Lattice parameter a of Ge5PbC2 (P3m1) as a function of pressure

Calculations with GFN1-xTB in tblite are used to find a suitable pressure for Ge5PbC2 (P3m1). The target is a lattice parameter a of 3.588 Å. The tolerance is 0.002 Å. Runs are possible only at the following settings: 0, 0.5, 1 and 1.5 GPa.

The search starts at 0.5 GPa. The result is 3.565 Å.

The current value is too low. It is known that pressure usually shortens the lattice parameters. The search therefore moves to 0 GPa, which gives 3.587 Å.

The result matches the target of 3.588 Å within the tolerance. No further runs are needed.